We look for a minimum direct gap of 1.27 eV, to within 0.08 eV, among 12 crystals of space group I4mm, calculating the candidates one by one with PBE in VASP. The geometries were not relaxed in this step, but earlier with PBEsol.

For every candidate we already know the mean atomic mass, given in the following table.

| candidate | mean atomic mass (u) |
|---|---|
| YScAlN3 | 33.8 |
| HfSnPb2O6 | 80.8 |
| YAlInN3 | 45.5 |
| WSnO5 | 54.6 |
| TaNbO5 | 50.6 |
| TiSnPb2O6 | 67.7 |
| Ca4SbAsO | 53.3 |
| Ca4BiSbO | 72.4 |
| ScAlGaN3 | 30.6 |
| HfMoO5 | 50.6 |
| ZrWO5 | 50.7 |
| ZrSnPb2O6 | 72.0 |

Among crystals of space group I4mm, a higher mean atomic mass has mostly gone together with a larger minimum direct gap in earlier results. This helps us decide which candidate to try.

The first candidate is WSnO5, and its minimum direct gap comes out as 2.34 eV. To bring the result down, we choose ScAlGaN3, whose mean atomic mass is lower at 30.6 u. The calculation gives 0.80 eV. A straight line through the last two results puts the target at a mean atomic mass of about 37.9 u. Of the candidates left, YScAlN3 comes nearest (33.8 u), and it gives 0.51 eV. The result for YScAlN3 moved away from the target, against the rule of thumb, so the mean atomic mass is not all that counts. We carry on with the search. To bring the result up, we choose TaNbO5, whose mean atomic mass is higher at 50.6 u. The calculation gives 1.32 eV. The result for TaNbO5, 1.32 eV, is close enough to 1.27 eV. It took four runs.